At which biaxial strain in the (010) plane does the volume per atom of NbWMo2Se8 (Pmm2) come to 19.919 Å³, within 0.070 Å³? Calculations with PBE+D3(BJ) in GPAW 26.7.0 are used to answer this. No runs can be made at settings other than -1.5, 0, +1.5 and +3 %.

The search begins at -1.5 %, which gives 19.482 Å³. So far the result is too low. It is known that stretching a crystal usually gives it more volume. This points to 0 % as the next setting, and it gives 19.956 Å³. With this result the target of 19.919 Å³ is met within the tolerance, after two runs in total.